The question here was which of the 8 crystals of three elements reaches a mean nearest-neighbour distance of 2.512 Å to within 0.030 Å. I used HSE06 in the unnamed code and calculated the candidates one after the other.

The table below lists the mean atomic mass of each candidate, which was already known.

```
candidate  structure  mean atomic mass (u)
Nb5WMo4       P4/mmm                 103.2
ZnGeP2         P-4m2                  50.0
MgNb2O6         C2/m                  34.0
InCuAu2       I4/mmm                 143.1
Ta4NbMo         C2/m                 152.1
SrNiO2          Cmcm                  44.6
YSc3O6        Pmn2_1                  32.0
InCuSe2        I-42d                  84.1
```

My choice was guided by a trend in earlier results for crystals of three elements: those with a higher mean atomic mass mostly also have a larger mean nearest-neighbour distance.

The first candidate I calculated was MgNb2O6, and its mean nearest-neighbour distance came out as 1.863 Å.

This was too low, so I chose a crystal with a higher mean atomic mass next: Nb5WMo4, whose mean atomic mass is 103.2 u. It gave 2.773 Å.

A linear estimate from the last two results pointed to a mean atomic mass of about 83.4 u. I picked InCuSe2, with 84.1 u, as the closest remaining crystal and obtained 2.492 Å.

I took this crystal as the answer, having made three runs.